We search 15 crystals of three elements for a band gap of 2.6 eV, within 0.2 eV, calculating one candidate at a time with PBE+D2 in ABINIT. The structures used here had been relaxed with PBEsol in a previous step. The known mean atomic mass of the candidates is as follows.

```
candidate         mean atomic mass (u)
Zn3TeS2 (R3)                     64.64
AlGaO3 (R3c)                     28.94
Si5GeN8 (R-3m)                   23.22
AlBP2 (P-4m2)                    24.93
AlBN2 (R3m)                      16.45
ScAl2N3 (P3m1)                   23.49
GeSn2Te3 (P-3m1)                115.47
Ga2SeS2 (Cc)                     56.51
AlGaO3 (Cm)                      28.94
LiNbO3 (R-3c)                    29.57
Ge2SiN4 (spinel)                 32.77
MgSiN2 (Pna2_1)                  20.10
ZnSiN2 (Pna2_1)                  30.37
AlBSb2 (P-4m2)                   70.33
AlBP2 (R3m)                      24.93
```

The choice is guided by earlier results for crystals of three elements, in which a higher mean atomic mass mostly coincides with a smaller band gap.

1. A first calculation for AlGaO3 (R3c) gives 4.0 eV.
2. Being above the target, this calls for a higher mean atomic mass. Ga2SeS2, at 56.51 u, gives 1.1 eV.
3. A linear estimate from the last two results places the target near a mean atomic mass of 42.25 u. The closest remaining candidate is Ge2SiN4, at 32.77 u, with 1.8 eV.
4. Being below the target, this calls for a lower mean atomic mass. LiNbO3, at 29.57 u, gives 2.6 eV.

This result lies within the tolerance, so this crystal is the one looked for.